Target: a Young's modulus of 425.7 GPa, within 6.0 GPa. The candidates are 9 crystals of space group P6_3mc that contain carbon. We run PBE calculations in GPAW 26.7.0, one crystal after another.

Earlier calculations cover the formation energy of each candidate. The values are collected in this table.

| candidate | formation energy (eV/atom) |
|---|---|
| NbAlC2 | 0.04 |
| SiSnC2 | 0.41 |
| Ge3C | 0.56 |
| TaGaC2 | 0.28 |
| NbGaC2 | 0.31 |
| SiC | −0.25 |
| VGaC2 | 0.42 |
| NbTlC2 | 0.80 |
| MoSiC2 | 0.29 |

For crystals of space group P6_3mc that contain carbon, earlier results link formation energy and Young's modulus. As the formation energy rises, the Young's modulus usually falls. The choice follows that link. The first candidate is NbTlC2. Its Young's modulus comes out as 91.5 GPa. Below target. The next choice is SiC, with a lower formation energy of −0.25 eV/atom. Its result is 429.8 GPa. This is the crystal the search was after. It took two runs to find it.